We sought the pressure at which the volume per atom of Mg (hcp) reaches 22.098 Å³, within 0.040 Å³, using PBE calculations in Quantum ESPRESSO 7.5. Runs are available at 0, 0.5, 1 and 1.5 GPa and at no other settings.

The initial setting of 0 GPa results in 22.948 Å³. Because pressure lowers the volume per atom, a result that is too high points towards 1 GPa. The calculation at that setting gives 22.349 Å³.

The last two values, joined by a straight line, point to about 1.42 GPa. Since 1.5 GPa is the closest available setting, it was used next and gives 22.077 Å³. As this falls within the tolerance, the search stops, having taken three runs in total.